**Which of the crystals of space group R3m has the wanted formation energy**

Among 11 crystals of space group R3m, we look for a formation energy of −0.2016 eV/atom within 0.0200 eV/atom. Candidates are run one after another, with r2SCAN+D4 in the unnamed plane-wave code.

Earlier calculations provide the following values of volume per atom for the candidates.

| candidate | volume per atom (Å³) |
|---|---|
| Hg2AsI | 33.91 |
| Ga2In5Sb7 | 33.02 |
| Bi2TeSeS | 30.14 |
| Rb2IBrO6 | 18.12 |
| InAgSeS | 20.94 |
| Cu3AsSeS3 | 18.70 |
| Al4BiSbAs2 | 26.39 |
| In2AsP | 26.82 |
| Al2AsP | 21.48 |
| SiC | 10.26 |
| BiSbTe3 | 34.18 |

For crystals of space group R3m, those with a larger volume per atom mostly have a higher formation energy. We use this to choose the next candidate.

We start with Cu3AsSeS3, which gives −0.2846 eV/atom. That falls short. A larger volume per atom should help, so we take InAgSeS with 20.94 Å³. It yields −0.5328 eV/atom. This breaks the rule of thumb: InAgSeS lands further from the target. The volume per atom is only a rough guide. The search goes on. Since the result is too low, the next candidate has a larger volume per atom: Ga2In5Sb7, at 33.02 Å³, giving −0.1993 eV/atom. This is the crystal we wanted. We stop here.